# K6ZnSe4 (P6_3mc) with the share of K replaced by Cs varied to match a required band gap

Using PBEsol in SIESTA, we searched for the share of K replaced by Cs at which the band gap of K6ZnSe4 (P6_3mc) equalled 1.699 eV within 0.010 eV. All crystal structures had been relaxed beforehand with PBE. The available settings were 0, 25, 50, 83.3 and 100 %, and no calculations were made between or beyond them.

We began at 0 % and obtained 1.755 eV. With the first run at the end of the available range and its result too high, every remaining candidate lay on one side. We took 50 % next and obtained 1.641 eV. The linear estimate from the last two runs was about 25 %. The closest setting available was 25 %, and it gave 1.705 eV. This fell within the tolerance, so the search was complete after three runs.